We want the pressure at which ZrTa4C5 (R-3m) has a mean nearest-neighbour distance of 2.234 Å. A deviation of up to 0.001 Å is acceptable. The calculations use MACE-MPA-0 in MACE 0.3.16. Only the settings 0, 5, 10 and 15 GPa are open to us.

First run: at 0 GPa, the result is 2.243 Å. At this point the value is too high. A known fact helps here: pressure usually brings the atoms closer together. It points the search toward 10 GPa. The value for 10 GPa is 2.225 Å. By a linear estimate, the target lies at about 5.0 GPa. The nearest setting available is 5 GPa, which yields 2.234 Å. The result is close enough to 2.234 Å. The search is complete after three runs.